## Searching crystals of four elements for a wanted effective electron mass

This section looks for a crystal among 12 crystals of four elements whose effective electron mass is 0.171 mₑ, give or take 0.030 mₑ. Candidates are calculated one by one with rSCAN in VASP. All calculations start from structures that had already been relaxed with LDA. For reference, the following table lists the minimum direct gap of each candidate, taken from earlier calculations.

| candidate | structure | minimum direct gap (eV) |
|---|---|---|
| La2SnPbO6 | R3 | 3.2 |
| ZnCu2SiS4 | I-42m | 1.8 |
| Li5AlTeN2 | P4/mmm | 0.8 |
| Mg2SiGeN4 | Pc | 4.4 |
| BaZr2PbO6 | Pmm2 | 4.2 |
| MgZn3HgS5 | R3m | 1.6 |
| Li5InTeN2 | P4/mmm | 1.3 |
| MgZn3CdS5 | R3m | 2.3 |
| Sr4SiIBr3 | P-43m | 0.5 |
| Sc2Al3GaN6 | P3m1 | 2.3 |
| MgZn3PbS5 | R3m | 1.4 |
| Al3GaIn2N6 | P3m1 | 3.0 |

Among crystals of four elements, earlier results indicate that the minimum direct gap and the effective electron mass tend to rise together. This is used to guide the choice. The first candidate is MgZn3CdS5, with an effective electron mass of 0.210 mₑ. The last result is too high, which points to a crystal with a smaller minimum direct gap. For MgZn3HgS5, with 1.6 eV, we get 0.204 mₑ. That is too high, so we turn to a crystal with a smaller minimum direct gap: Li5InTeN2, whose minimum direct gap is 1.3 eV. It gives 0.239 mₑ. Here the trend fails: Li5InTeN2 lands further from the target, so factors other than the minimum direct gap must play a part. The search goes on. Since the result is above the target, the next candidate should have a smaller minimum direct gap. We pick Li5AlTeN2 (0.8 eV), which gives 0.271 mₑ. This moves away from the target despite the rule of thumb, a reminder that the minimum direct gap is only a rough guide. We continue with Li5AlTeN2 set aside. With the result above the target, we try Sr4SiIBr3, whose minimum direct gap of 0.5 eV is smaller. Its result is 0.184 mₑ. So this crystal is the one sought, found in five runs.